Adjusting the biaxial strain in the (0001) plane to reach a set mean nearest-neighbour distance in La4ZrSi2O12 (R-3)

To establish the biaxial strain in the (0001) plane that gives La4ZrSi2O12 (R-3) a mean nearest-neighbour distance of 1.9522 Å (tolerance 0.0009 Å), a series of PBEsol calculations was performed with VASP. Runs are available at -2.4, -1.6, -0.8 and 0 % and at no other settings.

An initial calculation at 0 % returned 1.9582 Å. The next setting, −1.6 %, was selected on physical grounds: the value so far was too high, and stretching a crystal usually moves its atoms apart. This run gave 1.9455 Å.

A straight line through the last two points reaches the target at about −0.76 %. The nearest available setting is −0.8 %, which gave 1.9517 Å. With this value inside the tolerance, the search was concluded.